The question is at which pressure the lattice parameter c of ScAgSe2 (P-3m1) reaches 6.402 Å, within 0.004 Å. We answer it with PBEsol calculations in VASP 6.6.1. For this question, only the settings 0, 1, 2 and 3 GPa are open to us in the runs.

At 0 GPa, the first calculation gives 6.463 Å. Known from physics: pressure usually shortens the lattice parameters. With the current value too high, the search moves to 2 GPa and obtains 6.415 Å. Drawing a straight line through the last two results, we expect the target near 2.5 GPa. The closest setting we can use is 3 GPa. It gives 6.394 Å. The search ends without a match. The settings 2 GPa and 3 GPa are neighbours, and the target of 6.402 Å lies between their results, but neither result is within the tolerance. The closer of the two is 3 GPa, with 6.394 Å. A straight line between the two results reaches the target at about 2.6 GPa.